## Finding the share of Si replaced by Ge that gives Si3Sn (Fmm2) a chosen lattice parameter b

Our task is to find the share of Si replaced by Ge for which the lattice parameter b of Si3Sn (Fmm2) comes to 9.65 Å, allowing a deviation of 0.02 Å. The calculations are done with PET-OMAD-S in UPET. Runs were not possible at arbitrary settings. We could use 0, 33.3, 66.7 and 100 % and no others.

At 66.7 %, the starting point, the calculation yields 9.84 Å.

The value is too high so far. Since one result says nothing about the direction, we try a second setting, 100 %, and obtain 9.98 Å.

Drawing a straight line through the last two results, we expect the target near 22 %. We take the closest setting we can, 33.3 %, and get 9.72 Å.

From a linear estimate based on the last two runs, about 15 % should reach the target. The closest setting available is 0 %, giving 9.65 Å.

The value is within the tolerance, which completes the search after four runs.